In2SbAs (R3m): biaxial strain in the (11-20) plane required for a given mean nearest-neighbour distance

Objective: a mean nearest-neighbour distance of 2.687 Å ± 0.002 Å for In2SbAs (R3m), reached by adjusting the biaxial strain in the (11-20) plane. Method: PBEsol, run in VASP. The available settings are limited to -1.6, -0.8, 0, +0.8 and +1.6 %, and no runs are possible in between.

A first run at +1.6 % gives a value of 2.704 Å. Status: the value is too high. It is known that stretching a crystal usually moves its atoms apart. Setting 0 % lies on the side this indicates, and its result is 2.686 Å. This is within tolerance of the target, and the search ends.